Determination of the share of O replaced by S at which Zr2HfTiO8 (C222) attains a specified formation energy

For Zr2HfTiO8 (C222), the share of O replaced by S is to be found at which the formation energy equals -1.8654 eV/atom within 0.1000 eV/atom. Runs are made with SevenNet-l3i5 in SevenNet. Calculations are available only at the settings 0, 25, 50, 75 and 100 %.

At 100 %, a value of -1.3513 eV/atom is obtained. At the outermost setting used in the first run, the value came out too high, which leaves only the settings on one side. Of these, 50 % is taken next and gives -2.1444 eV/atom. A linear estimate from the last two results places the target near 68 %. The closest setting available is 75 %, which yields -1.6491 eV/atom. Although the target of -1.8654 eV/atom lies between the results for the adjacent settings 50 % and 75 %, both results are outside the tolerance, and the search is closed without a match. The closest value, -1.6491 eV/atom, is obtained at 75 %. Interpolating linearly between the two results gives about 64 % for the target.